Screening of crystals that contain tantalum for a target density of states near the Fermi level

Among 10 crystals that contain tantalum, a crystal with a density of states near the Fermi level of 0.815 states/eV per atom within 0.030 states/eV per atom is sought. The density of states near the Fermi level is calculated for one candidate at a time, with PBEsol in ABINIT 10.8.3. Listed below is the mean nearest-neighbour distance of every candidate, as known from earlier calculations.

| candidate | structure | mean nearest-neighbour distance (Å) |
|---|---|---|
| TaNbW2 | Pmmm | 2.77 |
| Ta2Co | I4/mcm | 2.55 |
| Ta3Pd | Pm-3n | 2.64 |
| TaNbN2 | P-3m1 | 2.19 |
| Ta3Al5 | P4/mmm | 2.79 |
| TaNbC2 | P-6m2 | 2.25 |
| TaVN2 | P-6m2 | 2.11 |
| HfTa3C4 | P4/mmm | 2.22 |
| Ta5Mo3 | P4/mmm | 2.75 |
| TaWMoP3 | P-6 | 2.46 |

Earlier results for crystals that contain tantalum show that those with a larger mean nearest-neighbour distance mostly have a higher density of states near the Fermi level. For crystals that contain tantalum, this is used to guide the choice.

The search starts with Ta3Pd, which gives 1.067 states/eV per atom.

With the result too high, TaWMoP3 is calculated next, as its mean nearest-neighbour distance of 2.46 Å is smaller. The value obtained is 0.323 states/eV per atom.

From a straight line through the two most recent points, a mean nearest-neighbour distance of about 2.58 Å is expected to meet the target. Among those left, Ta2Co (2.55 Å) is nearest, and its result is 0.833 states/eV per atom.

This crystal is therefore the one sought, and the search ends after three runs.